FeNi2Pt (Pmmm), density. Want 13.09 g/cm³, within 0.03 g/cm³. Will scan biaxial strain in the (001) plane. EAM calculations in LAMMPS. Settings are limited to -2.4, -1.2, 0, +1.2 and +2.4 %. Other values cannot be run.

First calculation at +2.4 % gives 12.89 g/cm³. Value too low at this point. Stretching a crystal usually lowers its density, so we try 0 % next. The run gives 13.26 g/cm³. From a straight line through the last two results: about +1.1 %. Nearest setting, +1.2 %, gives 13.08 g/cm³. This meets the target of 13.09 g/cm³. Done after three runs.